# Searching among crystals that contain palladium for a given maximum atomic spin moment

Our goal is a crystal with a maximum atomic spin moment of 0.868 μB, within 0.100 μB, among 9 crystals that contain palladium. With PBE in CP2K, we calculate one candidate at a time until we find one. For every candidate the density of states near the Fermi level is known from earlier calculations, and the table below summarises these values.

| candidate | structure | DOS within 0.2 eV of the Fermi level (states/eV per atom) |
|---|---|---|
| MnCuPd2 | Pmmm | 0.37 |
| MnFeNiPd | Ama2 | 0.96 |
| Fe3PdN | Pm-3m | 0.77 |
| InFePd6 | P4/mmm | 0.73 |
| MnPd | P4/mmm | 0.40 |
| Co3Pd | Cu3Au type | 1.10 |
| NiPd | R-3m | 1.54 |
| Ni3Pd | P6_3/mmc | 2.06 |
| ScFePd | Imma | 0.85 |

Since earlier results for crystals that contain palladium show that those with a higher density of states near the Fermi level mostly have a smaller maximum atomic spin moment, we let the density of states near the Fermi level guide our choice.

The calculation for MnPd, our first candidate, yields 4.320 μB. Because the value is above the target, we look for a higher density of states near the Fermi level and take NiPd (1.54 states/eV per atom). Its result is 0.901 μB. This matches the target of 0.868 μB, so the search stops after two runs.